## Selecting a crystal with a target estimated Vickers hardness from crystals of space group Imm2 that contain arsenic

We searched 9 crystals of space group Imm2 that contain arsenic for a crystal whose estimated Vickers hardness equals 3.3 GPa to within 0.1 GPa, calculating one candidate at a time with PET-OMat-S in UPET 0.3.1. The volume per atom of each candidate, known from earlier calculations, is listed below.

```
candidate	volume per atom (Å³)
Ga2In3As3P2	25.91
Al2InSbAs2	27.50
GaIn4As5	28.42
Al2InAs2N	20.25
In3SbAs2	31.84
Al5AsP3N	18.73
Al3As2P	22.60
In5As3P2	28.33
Ga4InSb2As3	27.41
```

The choice was guided by earlier results for crystals of space group Imm2 that contain arsenic, in which a larger volume per atom mostly went with a lower estimated Vickers hardness. For Al5AsP3N, the first crystal calculated, the result was 7.4 GPa. As the last result was too high, the search moved to a larger volume per atom and took In3SbAs2 (31.84 Å³), giving 3.3 GPa. This crystal was therefore the one sought, and the search ended.